We look for the strain along [0001] under uniaxial stress that gives Zn2TeSe (R3m) a density of 5.48 g/cm³, to within 0.01 g/cm³, using r2SCAN in GPAW. We can run the calculations only at 0, +1, +2 and +3 %.

The run at 0 % gives 5.52 g/cm³.

So far the value is too high, and stretching a crystal usually lowers its density. This points to +2 % as the next setting. It gives 5.46 g/cm³.

We fit a straight line to the last two runs, which hits the target near +1.3 %. The run at +1 %, closest to that, gives 5.49 g/cm³.

This is within the tolerance, so the search stops here.